## Exercise: screening crystals of four elements for a chosen elastic constant C11

Using PBEsol in VASP, I calculate the elastic constant C11 of 11 crystals of four elements one by one until one comes to 41.3 GPa, within 9.0 GPa. From earlier calculations I already know the volume per atom of every candidate:

| candidate | structure | volume per atom (Å³) |
|---|---|---|
| TiMo2CN2 | P-6m2 | 9.83 |
| GePbSeS | R3m | 23.64 |
| AlGaIn2As4 | P-42m | 25.37 |
| LiZnPtSn | F-43m | 15.64 |
| KMnCuS2 | I-4m2 | 19.75 |
| MgZnCd2S4 | P3m1 | 22.79 |
| Rb2Ca2SbAs | P4mm | 36.95 |
| Zn2Cd4Se3S3 | P3m1 | 24.53 |
| Ga4AsPN2 | P-42m | 15.88 |
| LiCdAuSn | F-43m | 18.76 |
| ScAlB2N4 | P-42m | 8.83 |

To pick candidates, I rely on what earlier results show for crystals of four elements: those with a larger volume per atom mostly have a lower elastic constant C11. I start with Zn2Cd4Se3S3. The calculation gives 82.8 GPa. Since the value is too high, I move to AlGaIn2As4, whose volume per atom is larger at 25.37 Å³. The result is 92.2 GPa. The rule of thumb fails for AlGaIn2As4, whose result moved away from the target. Clearly volume per atom does not decide everything. I continue. I need a lower value, so I go to a crystal with a larger volume per atom. For Rb2Ca2SbAs, with 36.95 Å³, I get 42.6 GPa. So this crystal is the one I wanted, and I stop here.